Among 9 crystals that contain copper, we look for one with a band gap of 1.14 eV, to within 0.05 eV. Each candidate is calculated in turn with LDA+U, using VASP. The following table lists the mean nearest-neighbour distance for each candidate, taken from earlier calculations.

```
candidate    structure  mean nearest-neighbour distance (Å)
CuAgHgSnSe4        I-4                               2.4450
GaCuS2            R-3m                               2.1740
AlCuS2            R-3m                               2.1692
Al2CuAsTe2       I-4m2                               2.4904
Al2GaCu3S6        C2/m                               2.1707
Al2CuAsSe2       I-4m2                               2.3944
AlGa2Cu3S6        C2/m                               2.1723
Cu2WSe2S2         Fmm2                               2.2660
CdCuAgSnSe4        I-4                               2.4431
```

Earlier results for crystals that contain copper show that those with a larger mean nearest-neighbour distance mostly have a smaller band gap, and this guides the choice.

The first candidate is Al2CuAsTe2, and its band gap comes out as 1.07 eV. That is too low, so we turn to a crystal with a smaller mean nearest-neighbour distance: CuAgHgSnSe4, whose mean nearest-neighbour distance is 2.4450 Å. It gives 0.00 eV. CuAgHgSnSe4 did not behave as the rule of thumb predicts, since its result moved away from the target. So the mean nearest-neighbour distance is not everything, and we continue. Since the value is too low, we pick a candidate with a smaller mean nearest-neighbour distance. That is AlCuS2, at 2.1692 Å, which yields 1.48 eV. From a linear estimate based on the last two results, the target lies at a mean nearest-neighbour distance of about 2.2326 Å. The nearest remaining candidate, Cu2WSe2S2 with 2.2660 Å, gives 1.15 eV. That matches the target of 1.14 eV, so this crystal is the one sought.